The question is which of 14 crystals that contain niobium has a formation energy of 0.35 eV/atom, to within 0.06 eV/atom. Candidates are calculated one after the other with PET-OMAD-S in UPET.

The starting point is the mean nearest-neighbour distance of each candidate, taken from earlier calculations. The table lists them.

\begin{tabular}{lrr}
\hline
candidate & structure & mean nearest-neighbour distance (Å) \\
\hline
TaNbSb4 & P2/c & 2.837 \\
Nb2MoN3 & P-3m1 & 2.160 \\
Ta3NbN4 & C2 & 2.208 \\
TaNbS5 & Pm & 2.363 \\
NbVIr6 & Fm-3m & 2.714 \\
TaNbBi2 & Imm2 & 2.844 \\
Nb2CS & P6\_3/mmc & 2.292 \\
NbWSi2Ge2 & Amm2 & 2.660 \\
Nb3CN & R3m & 2.167 \\
TaNb2N3 & P-62m & 2.188 \\
ZrHf2NbN4 & Cmmm & 2.236 \\
NbAsP & Cm & 2.516 \\
ZrNb3 & Cmmm & 2.792 \\
HfTa2NbC4 & P2/m & 2.227 \\
\hline
\end{tabular}

Among crystals that contain niobium, the mean nearest-neighbour distance and the formation energy mostly rise together, according to earlier results. The search uses this relation.

For the first candidate, TaNb2N3, the formation energy is -1.33 eV/atom. The result is below the target. Moving to a larger mean nearest-neighbour distance leads to TaNbBi2, whose mean nearest-neighbour distance is 2.844 Å. The calculation gives 0.36 eV/atom. This crystal meets the target of 0.35 eV/atom within the tolerance. Two runs were needed in total.